Let us find the share of Ti replaced by Ni at which YTiO3 (Pnma) reaches a lattice parameter c of 5.2738 Å, to within 0.0050 Å. We try settings one at a time, calculating each with SevenNet at the SevenNet-0 level. Only the settings 0, 25, 50, 75 and 100 % are open to us, so we work with these.

Our first try is at 25 %, and it comes out at 5.3369 Å. Since the result is too high and one point says nothing about the trend, we also try 50 %. This gives 5.3068 Å.

A linear estimate from the last two runs puts the target at roughly 77 %. The nearest setting we can use is 75 %, which gives 5.2707 Å. The result falls within the tolerance, so the search is finished after three runs.